The task: find the biaxial strain in the (0001) plane at which Al2AsP (R3m) has a strain normal to the plane of -0.923 %, to within 0.200 %. We compute with GFN1-xTB in tblite. Runs are possible at -3, -1.5, +1.5 and +3 %, and at no other setting.

The search begins at -3 %, which gives 1.849 %. The current result is too high. We use the fact that a crystal that is stretched in a plane usually gets thinner across it and choose +1.5 % as the next setting. This run gives -0.858 %. We accept this result, since it falls within the tolerance around the target -0.923 %. The search ends after two runs.